At which strain along [010] under uniaxial stress does the volume per atom of MnNi (Amm2) reach 11.310 Å³, within 0.006 Å³? This is answered by calculations with optB88-vdW in VASP 6.6.1. Within this protocol, a run can be made at each of 0, +1, +2 and +3 %, and at no setting outside this list.

The first run, at 0 %, gives 11.215 Å³. Because stretching a crystal usually gives it more volume, a result that is too low tells us which side to search next. The protocol takes +1 % and obtains 11.264 Å³.

The last two runs, joined by a straight line, point to roughly +1.9 %. The closest setting that can be used is +2 %, and it yields 11.307 Å³. That is within the tolerance, and no further run is needed.